The target is an in-plane stress of −2.9 GPa for AlGa3O6 (Cm), to within 0.5 GPa. Runs with PBEsol in VASP at different values of the biaxial strain in the (001) plane are used to locate it. The calculations are restricted to the following settings: -1.6, -0.8, +0.8 and +1.6 %.

Starting at −1.6 %, we obtain −5.4 GPa. With the value too low, the choice of the next setting follows from the fact that more stretching needs more tensile stress. Accordingly, +0.8 % is tried next, and it yields 2.8 GPa. Drawing a straight line through the two most recent points gives roughly −0.87 % for the target. The closest setting we can use is −0.8 %, and it yields −2.7 GPa. Since this matches the target of −2.9 GPa within the tolerance, no further runs are needed.